Calculations with r2SCAN, run in VASP 6.6.1, are made one candidate at a time to find which of 8 crystals of space group Cm reaches an effective hole mass of 2.3 mₑ, within 0.1 mₑ. The structures used here come from an earlier relaxation with PBE.

The table lists the band gap of each candidate, taken from earlier calculations.

\begin{tabular}{lr}
\hline
candidate & band gap (eV) \\
\hline
Tl3SeS2N & 0.43 \\
MgBeO2 & 5.03 \\
In2GeSnO7 & 2.09 \\
Sn4TeSeS6 & 0.49 \\
Ta2O5 & 3.45 \\
Y3Al3In2N8 & 1.78 \\
Al12SbAs8P3 & 1.68 \\
Mg2Cd6Se5S3 & 1.40 \\
\hline
\end{tabular}

Earlier results for crystals of space group Cm show that those with a larger band gap mostly have a larger effective hole mass. This guides the choice of candidates.

The first candidate is Y3Al3In2N8, and its effective hole mass comes out as 1.6 mₑ.

Too low. A larger band gap should help, so Ta2O5 (3.45 eV) comes next and yields 2.3 mₑ.

With 2.3 mₑ, Ta2O5 meets the target, after two runs in all.